The task is to find the biaxial strain in the (001) plane for which the mean nearest-neighbour distance of Sr2TiSnO6 (I4/m) equals 2.1048 Å, allowing 0.0005 Å. Runs are done with PET-MAD-S 1.6 in UPET. Calculations are limited to the settings -0.5, 0, +0.5 and +1 %.

At 0 % the result is 2.0994 Å.

As the value is too low and stretching a crystal usually moves its atoms apart, the search moves to +1 %. This gives 2.1048 Å.

That meets the target of 2.1048 Å within tolerance. No further runs needed.